Among 9 crystals that contain magnesium, the task is to find one with a band gap of 4.34 eV, within 0.10 eV. The band gap is calculated with TPSS in VASP 6.6.1, one candidate at a time. For each candidate, the formation energy has been calculated before. These values are collected in the table below.

```
candidate      structure  formation energy (eV/atom)
Mg6As2PBr3           R32                     -0.8113
MgPb2Se2S           P3m1                     -0.8320
MgHg2AsP            P3m1                     -0.0053
Mg2Sn       antifluorite                     -0.1853
Mg2SeS              P3m1                     -1.4183
MgCuSn      half-Heusler                     -0.1530
Mg4Ta2O9           P-3c1                     -2.8855
Mg3CdS4               Cm                     -1.2835
Mg3CdSe2S2            Cm                     -1.2076
```

The selection is guided by a trend seen in earlier results for crystals that contain magnesium: a higher formation energy mostly comes with a smaller band gap.

We start with Mg2SeS, which gives 3.05 eV.

Since the value is too low, the next choice is Mg4Ta2O9, with a lower formation energy of -2.8855 eV/atom. The result is 4.30 eV.

That value is close enough to 4.34 eV, so this crystal is the one sought, found after two runs.